# Adjusting thickness of a film with (001) faces in NaBF4 (Cmcm) until the electron affinity matches the target

Question for this entry: at which thickness of a film with (001) faces does the electron affinity of NaBF4 (Cmcm) come to 0.923 eV (within 0.008 eV)? I answer it with r2SCAN runs in VASP. The settings open to me are 3.5, 6.9, 10.4 and 13.8 Å, and nothing else.

At 13.8 Å the result is 0.864 eV. My starting point was already at the end of the range, and the result there was too low. That leaves only one direction to go, so the next run was 10.4 Å, which gave 0.886 eV. Right direction, not far enough. Next is 3.5 Å, further on, which gives 1.032 eV. The target lies between the results at 3.5 Å and 10.4 Å, so I tried 6.9 Å, which lies between them. It gives 0.922 eV. That matches 0.923 eV within tolerance. Done.